## Target volume per atom of Ga2In2Sb3As (Cm) and the corresponding biaxial strain in the (001) plane

This memo sets out a search for the biaxial strain in the (001) plane giving Ga2In2Sb3As (Cm) a volume per atom of 29.886 Å³ within 0.020 Å³, using PBEsol calculations in the unnamed code. Runs are limited to 0, +0.5, +1 and +1.5 %, and no intermediate settings are available.

At +1.5 % the result is 30.377 Å³. It is known that stretching a crystal usually gives it more volume. As the present value is too high, the next run uses +0.5 %, which returns 30.057 Å³. On a linear estimate the target lies at roughly −0.03 %, so the next run was at 0 %. It gives 29.890 Å³. That lies within tolerance, and no further runs are needed.